For HfS (WC type), the share of Hf replaced by Zr is sought at which the lattice parameter a comes to 3.411 Å, with a tolerance of 0.003 Å. Each run uses MACE-MPA-0 as implemented in MACE. The available runs are restricted to the settings 0, 33.3, 66.7 and 100 %.

The initial run is made at 100 % and gives 3.436 Å.

Because the initial run was made at the extreme setting and its value was too high, the search could continue in one direction only. At 33.3 % the value is 3.404 Å.

With the target between the values obtained at 33.3 % and 100 %, the next run is placed at 66.7 %. The result is 3.417 Å.

No setting meets the tolerance. The target of 3.411 Å lies between the results for the neighbouring settings 33.3 % and 66.7 %, but neither is close enough. The nearer of the two is 66.7 %, with 3.417 Å. Linear interpolation between the two results reaches the target at about 51 %.